### Screening crystals that contain arsenic by minimum direct gap

This part looks for a crystal among 13 crystals that contain arsenic whose minimum direct gap is 4.31 eV, with a tolerance of 0.10 eV. Candidates are calculated one after the other with HSE06@PBE, using GPAW 26.7.0. A separate method, PBEsol, was used to relax the crystal structures before these calculations were made.

The following table gives the mean atomic mass of all candidates, which is known beforehand.

```
candidate,structure,mean atomic mass (u)
Al2BAs3,I-4m2,48.26
Sr5As3H,P6_3/mcm,73.76
HgAs2O6,P-31m,49.60
AlGa3Sb2As2,Pmm2,78.69
Hg3AsSe4I,P6_3mc,124.39
AgAsF4,Pmn2_1,43.13
AlGa2As3,I-4m2,65.20
Al6SbAs3P2,Cm,47.53
AlGaSbAs,P3m1,73.35
GaIn3As2P2,Amm2,78.25
Ca4SbAsO,I4mm,53.28
CaInAs,P3m1,76.61
Al3Ga3AsP5,P3m1,43.33
```

Earlier results for crystals that contain arsenic show that those with a higher mean atomic mass mostly have a lower value of the minimum direct gap. This was used to guide the choice of candidates.

The search starts with Hg3AsSe4I, which gives 2.10 eV. Since the result is below the target, a crystal with a lower mean atomic mass is chosen next. This is CaInAs, whose mean atomic mass is 76.61 u, and it gives 0.70 eV. The result for CaInAs moved away from the target, against the rule of thumb, so the mean atomic mass is not all that counts. The search goes on from here. Since the result is below the target, a crystal with a lower mean atomic mass is chosen next. This is AgAsF4, whose mean atomic mass is 43.13 u, and it gives 4.25 eV. With this value inside the tolerance, this crystal is the one that was looked for.